# Setting the strain normal to the plane of CuO2 (Fd-3m) by varying the biaxial strain in the (001) plane

We ask at which biaxial strain in the (001) plane the strain normal to the plane of CuO2 (Fd-3m) reaches 4.7 %, within 0.4 %. We answer this with PBE calculations in VASP. Calculations are available only at -2, -1, +1 and +2 %.

We begin with +1 %, which gives −1.5 %. The current result is too low. It is known that a crystal that is stretched in a plane usually gets thinner across it. This points to −2 %, which yields 4.9 %. This agrees with the target within the tolerance, and the search ends.